**Searching among crystals that contain titanium for a target Debye temperature**

We have 14 crystals that contain titanium and want one with a Debye temperature of 939.6 K, give or take 30.0 K. The Debye temperature is obtained from PBEsol calculations in VASP 6.6.1, for one candidate after another.

The table below gives the known mean atomic mass of each candidate.

```
candidate     structure  mean atomic mass (u)
Ti2AlRu          P4/mmm                    56
TiAlCu             I4mm                    46
Ti2NiRh          P4/mmm                    64
TiTaSi2          P4/mmm                    71
TiRhSb     half-Heusler                    91
TiGe3N4O2            P1                    35
ZrTi2B6            R-3m                    28
TiVCN              P3m1                    31
Ti3RuOs2          P-3m1                   104
TiTaAlW           F-43m                   110
Ti2VC3           I4/mmm                    30
Ti3W5               R32                   133
NaTi2BiO6          P4mm                    42
TiWO5            Pmc2_1                    45
```

The choice is guided by what earlier results show for crystals that contain titanium, namely that a higher mean atomic mass mostly comes with a lower Debye temperature.

For the first candidate, TiAlCu, the calculation gives 485.5 K. To bring the value up, we pick ZrTi2B6, whose mean atomic mass of 28 u is lower. This yields 1097.9 K. The value exceeds the target, so we turn to a crystal with a higher mean atomic mass. For TiWO5, at 45 u, the result is 241.4 K. A straight line through the last two results puts the target at a mean atomic mass of about 31 u. Of the candidates left, TiVCN comes nearest (31 u), and it gives 826.6 K. A linear estimate based on the last two results suggests a mean atomic mass of about 28 u. We therefore calculate Ti2VC3, whose mean atomic mass of 30 u is the nearest remaining, and find 960.6 K. With 960.6 K, Ti2VC3 meets the target of 939.6 K, after five runs.